**Screening crystals of space group P2_1 for a given formation energy**

This section searches 14 crystals of space group P2_1 for a crystal with a formation energy of -2.9475 eV/atom, allowing a deviation of 0.1000 eV/atom. Calculations with PBEsol in Quantum ESPRESSO are carried out for one candidate after another.

For each candidate, the volume per atom has already been calculated. These values are given in the table that follows.

```
candidate	volume per atom (Å³)
CoMoGe2	13.738
PdRuSi2	13.114
ZnBeHg2	17.654
Ni4Si3Ge	12.130
Pt2Bi3P	22.747
FePdAs2Se2	16.686
ZrNbO4	11.142
Cu4SeSO2	14.033
HfVO4	9.881
CrMoSi2	13.124
VCoSi2	11.803
NiPdSi2	12.640
Ba2SiGeO6	16.320
AlGaInN3	12.240
```

In earlier results for crystals of space group P2_1, those with a larger volume per atom mostly had a higher formation energy. The search relies on this trend when choosing candidates.

Starting with NiPdSi2, the search obtains a formation energy of -0.4206 eV/atom.

This is too high, so the next candidate should have a smaller volume per atom: HfVO4, with 9.881 Å³. It gives -2.9196 eV/atom.

This is close enough to the target of -2.9475 eV/atom, and the search among the crystals ends here.